Using PBE+D3(BJ) in GPAW, we searched for the biaxial strain in the (0001) plane at which Ga3InTe2Se2 (P3m1) has a volume per atom of 27.8 Å³, within 0.1 Å³. Only -4.5, -3, -1.5 and 0 % are available as settings for the runs.

A first calculation at -1.5 % yields 27.6 Å³.

It is known that stretching a crystal usually gives it more volume. The result so far was too low, so the next setting was 0 %. This gave 28.1 Å³. The search ended without a setting that meets the tolerance. The results for the neighbouring settings -1.5 % and 0 % bracket the target of 27.8 Å³, yet both miss it. -1.5 % comes closest, at 27.6 Å³. A linear fit between the two points crosses the target at about -0.9 %.